This section determines, by calculation with PBEsol in VASP, the biaxial strain in the (001) plane that gives BaCaTi2O6 (P4/mmm) a density of 5.22 g/cm³ to within 0.02 g/cm³. At settings other than -1.5, 0, +1.5 and +3 %, no runs could be done.

The search begins at 0 %, where the result is 5.11 g/cm³. The current result is too low, and stretching a crystal usually lowers its density. This fixes the side on which the next setting is chosen. At −1.5 % the calculation gives 5.21 g/cm³. Since this value satisfies the tolerance, the search terminates after two runs.